To find a density of states near the Fermi level of 0.7 states/eV per atom within 0.1 states/eV per atom among 12 films with (001) faces, we calculated the candidates one at a time with r2SCAN in GPAW 26.7.0. The mean nearest-neighbour distance of every candidate is already known from earlier calculations:

| candidate | crystal structure | film | mean nearest-neighbour distance (Å) |
|---|---|---|---|
| TaC(001) | rock salt | 8.9 Å | 2.1290 |
| Hf2TaC3(001) | Immm | 14.5 Å | 2.2224 |
| Au(001) | fcc | 6.2 Å | 2.9080 |
| Ti(001) | fcc | 8.2 Å | 2.7555 |
| Ge(001) | Pm-3m | 10.8 Å | 2.5768 |
| TiC(001) | rock salt | 8.6 Å | 2.1239 |
| RhTe2(001) | Pa-3 | 6.4 Å | 2.6299 |
| Pd(001) | fcc | 11.7 Å | 2.7586 |
| RuAs(001) | Pnma | 6.3 Å | 2.4357 |
| Mo(001) | bcc | 7.8 Å | 2.6519 |
| GeC(001) | rock salt | 10.8 Å | 2.1402 |
| YC2(001) | I4/mmm | 9.2 Å | 1.6543 |

Since earlier results for films with (001) faces show a larger mean nearest-neighbour distance mostly going with a higher density of states near the Fermi level, the search follows that pattern when choosing candidates. We start with GeC(001), which gives 0.3 states/eV per atom. Since that is too low, we pick Hf2TaC3(001), whose mean nearest-neighbour distance is larger at 2.2224 Å. Its result is 0.3 states/eV per atom. The result is below the target, so the next candidate should have a larger mean nearest-neighbour distance. RuAs(001), with 2.4357 Å, comes out at 0.7 states/eV per atom. That fits, so the search stops with this crystal.